Looking through crystals of space group Cmm2 for a crystal of the right shear modulus

Among 12 crystals of space group Cmm2, the goal is a shear modulus of 23 GPa, within 5 GPa. Candidates are calculated individually with MACE-MPA-0 using MACE 0.3.16. For each candidate we already have the volume per atom from earlier calculations:

```
candidate    volume per atom (Å³)
GaIn3As2N2                  20.39
NbW2MoC4                    10.64
ZrWGe2O8                    11.23
ZrTi2Pb3O9                  14.81
Si5GeSn2                    24.18
AlIn3Sb2As2                 31.14
HfWGe2O8                    11.09
Ti2NbVO8                    11.24
Zr2HfSiO8                   11.71
Ba3HfTi2O9                  13.93
MnFe7B4                      8.95
Mn3Fe5                      11.19
```

For crystals of space group Cmm2, earlier results show that those with a larger volume per atom mostly have a lower shear modulus. That helps decide which candidate to try next.

For the first calculation I took Mn3Fe5. The result is 85 GPa. The value is above the target. A crystal with a larger volume per atom is needed, so I took GaIn3As2N2 (volume per atom of 20.39 Å³), and it gives 23 GPa. So this is the one, and the search ends after two runs.